At which biaxial strain in the (111) plane does CaTe (rock salt) reach a band gap of 1.10 eV, within 0.01 eV? We determine this by PBEsol calculations with VASP 6.6.1. The runs can only be carried out at the following settings: -3, -2, -1 and 0 %.

We begin with 0 %, which yields 1.35 eV. The first run used a setting at one end of the available range, and its result came out too high. Only settings on one side are left to try, so the next run uses −1 %. It gives 1.27 eV.

From a linear estimate through the two most recent runs, the target should lie at about −3.1 %. The next run is at −3 %, the nearest available setting, and gives 1.10 eV. That is close enough to the target, and no further run is needed.